**Candidates among films that contain gold with a prescribed surface energy**

Here the aim was a surface energy of 1.304 J/m², within 0.030 J/m², among 14 films that contain gold. Each candidate was calculated in turn at the EAM level in LAMMPS 22 Jul 2025. Below, the candidates are listed together with their mean nearest-neighbour distance, taken from earlier calculations.

```
candidate     crystal structure    film  mean nearest-neighbour distance (Å)
Ta8Au(001)               I4/mmm   6.8 Å                                 2.76
Ag3Au2(0001)               R-3m  11.8 Å                                 2.85
Au2Pd(001)                 Cmcm   8.2 Å                                 2.76
Cu3Au(111)           Cu3Au type   8.8 Å                                 2.57
AuPt(11-20)             WC type   8.3 Å                                 2.67
CuAu(010)                  C2/m  13.7 Å                                 2.65
AgAu2(0001)           CdI2 type   7.0 Å                                 2.84
AgAu6(001)                 C2/m   6.4 Å                                 2.72
Cu3Au2(001)                C2/m   5.6 Å                                 2.53
CuAu2(0001)               P-3m1  13.3 Å                                 2.62
NiAu3(111)           Cu3Au type  11.5 Å                                 2.72
AgAu(101)                P4/mmm  14.4 Å                                 2.79
TiAg2Au(110)             P4/mmm   4.8 Å                                 2.79
AgAu4(001)                 Immm  22.1 Å                                 2.81
```

For films that contain gold, earlier results indicate that the surface energy is mostly lower where the mean nearest-neighbour distance is larger. This served as a guide in the search. The first candidate, Ag3Au2(0001), gives a surface energy of 0.784 J/m². With the value below the target, we turned to AgAu6(001), whose mean nearest-neighbour distance is smaller at 2.72 Å, giving 1.293 J/m². Accordingly, this is the crystal being sought, found after two runs.